There are 10 cadmium-doped crystals that contain nitrogen to choose from. The aim is a change in volume per atom of 3.5 %, within 0.1 %. Candidates are calculated one after the other with PBEsol in the unnamed plane-wave code.

The distance to the site's neighbours of every candidate is known from earlier calculations. It is shown below.

| candidate | crystal structure | defect | mean distance to neighbours (Å) |
|---|---|---|---|
| Ti2InN | P6_3/mmc | Cd-doped, cell of 32 atoms | 3.0092 |
| AlBN2 | Pmc2_1 | Cd-doped, cell of 32 atoms | 2.0964 |
| GaAl3N4 | Pm | Cd-doped, cell of 32 atoms | 2.1700 |
| AlAsN2O | Cc | Cd-doped, cell of 30 atoms | 2.1395 |
| Al2GaB2N5 | R3m | Cd-doped, cell of 40 atoms | 2.0658 |
| AlGa3In4N8 | Cm | Cd-doped, cell of 32 atoms | 2.2081 |
| Si3N4 | P6_3/m | Cd-doped, cell of 42 atoms | 2.0654 |
| Ga3AlN4 | P3m1 | Cd-doped, +3% biaxial strain in the (0001) plane, cell of 32 atoms | 2.1746 |
| YSc4N5 | I4/mmm | Cd-doped, cell of 50 atoms | 2.3739 |
| ScN | zinc blende | Cd-doped, cell of 32 atoms | 2.2497 |

Within cadmium-doped crystals that contain nitrogen, crystals with a larger distance to the site's neighbours mostly show a smaller change in volume per atom. This comes from earlier results. It guides which candidate we try.

1. The search begins with Cd-doped Ga3AlN4, which gives 1.4 %.
2. This is below the target. A smaller distance to the site's neighbours should help. Cd-doped Al2GaB2N5 has a distance to the site's neighbours of 2.0658 Å, and its result is 1.7 %.
3. Since the result is too low, the next candidate has a smaller distance to the site's neighbours. It is Cd-doped Si3N4, whose distance to the site's neighbours is 2.0654 Å. The calculation gives 3.5 %.

The result lies within the tolerance. So this is the crystal sought.